At what strain along [0001] under uniaxial stress does the density of Cu5AuSn6 (P-3m1) reach 8.443 g/cm³, to within 0.005 g/cm³? We answer this with calculations using PET-OMat-S in UPET 0.3.1. We can carry out runs at -1.5, -0.75, 0, +0.75 and +1.5 % and at no other settings.

Our first calculation is made at +0.75 %. It gives 8.414 g/cm³. So far the value is too low. Physics gives a clear hint here: stretching a crystal usually lowers its density. Following that hint, we move to -0.75 % and obtain 8.467 g/cm³. A straight line through the last two runs reaches the target at about -0.07 %. The nearest setting available is 0 %, which gives 8.443 g/cm³. This is within the tolerance, and the search ends here after three runs.